Among 13 crystals that contain magnesium, we look for one with a formation energy of −1.132 eV/atom within 0.060 eV/atom, calculating candidates one at a time with r2SCAN in the unnamed code. The mean nearest-neighbour distance of each candidate, known from earlier calculations, is listed below.

```
candidate            mean nearest-neighbour distance (Å)
Mg2C (antifluorite)                               2.3479
Mg3Cd3As4 (P-43m)                                 2.6912
MgZn5Te3S3 (P31m)                                 2.4390
MgZrTlAg (F-43m)                                  2.9982
MgCo6Si5Ge (P-6m2)                                2.3432
MgHg7O8 (P3m1)                                    2.1363
SrMg3 (Fm-3m)                                     3.3272
Mg2SiGeN4 (P2_1)                                  1.8490
MgGa2As2 (Cmmm)                                   2.5963
LiMg2GaS4 (I-42m)                                 2.3480
Mg2ZnAg (Heusler)                                 2.8434
MgZn5S6 (Cm)                                      2.3399
CaMg2Hg3O6 (C2/m)                                 2.0291
```

Among crystals that contain magnesium, a larger mean nearest-neighbour distance has mostly gone with a higher formation energy in earlier results. The choice is guided by this.

First, CaMg2Hg3O6 is calculated, giving −1.752 eV/atom.

A larger mean nearest-neighbour distance should raise the result, so MgZn5Te3S3 (2.4390 Å) is calculated next, giving −0.758 eV/atom.

Linearly, the last two results point to a mean nearest-neighbour distance of about 2.2848 Å. Among the remaining candidates, MgZn5S6 (2.3399 Å) is closest. It gives −1.100 eV/atom.

It is thus the crystal sought, identified after three runs.